**Search over biaxial strain in the (110) plane for a chosen minimum direct gap of Al5As2P3 (I-4m2)**

The minimum direct gap of Al5As2P3 (I-4m2) was to be brought to 1.31 eV, within 0.01 eV, by choosing the biaxial strain in the (110) plane. Each run used PBEsol in VASP 6.6.1. Runs were possible only at -2.25, -1.5, -0.75 and 0 %.

The search started at -2.25 %, which gave 1.26 eV.
The search opened at an extreme setting. The value there was under the target, so the next run moved inward to -0.75 %, which yielded 1.37 eV.
A linear estimate from the last two runs put the target near -1.57 %. The run at -1.5 %, the closest setting available, gave 1.31 eV.
The run at -1.5 % gave 1.31 eV, which met the target of 1.31 eV. In total, three runs were made.